**Finding the pressure that gives GaAlN2 (Pmn2_1) the wanted lattice parameter b**

Goal: the pressure that brings the lattice parameter b of GaAlN2 (Pmn2_1) to 5.430 Å, within 0.003 Å. Each run is a calculation with TPSS in VASP. Runs are possible only at the following settings: 0, 2, 4 and 6 GPa.

The first run, at 0 GPa, gives 5.474 Å. So far the result is too high. It is known that pressure usually shortens the lattice parameters. That points to 4 GPa as the next setting, and it gives 5.439 Å.

Closer, but not there yet. I continue to 6 GPa and get 5.422 Å. Result: no suitable setting. 4 GPa and 6 GPa are adjacent, and the target of 5.430 Å falls between their values, though neither is within the tolerance. Of the two, 6 GPa is closer, giving 5.422 Å. Linear interpolation suggests the target would be met at about 5.1 GPa.

For reference, here are all of these runs in the order they were carried out.

<table>
<tr><th>pressure (GPa)</th><th>b (Å)</th></tr>
<tr><td>0</td><td>5.474</td></tr>
<tr><td>4</td><td>5.439</td></tr>
<tr><td>6</td><td>5.422</td></tr>
</table>